## Looking for the strain along [001] under uniaxial stress that gives TaW (Cmmm) the wanted mean nearest-neighbour distance

At which strain along [001] under uniaxial stress does the mean nearest-neighbour distance of TaW (Cmmm) come to 2.7854 Å, give or take 0.0020 Å? We answer this with PBE runs in VASP. The available settings are limited to -2.25, -1.5, -0.75 and 0 %, and the answer must be sought among these.

Run 1 at 0 % gives 2.7960 Å. The value so far is too high. Since stretching a crystal usually moves its atoms apart, the next run uses -0.75 %, which gives 2.7849 Å. This falls within the tolerance of the target, and the search ends after two runs. By interpolation between runs, 2.7854 Å exactly would sit at about -0.716 %.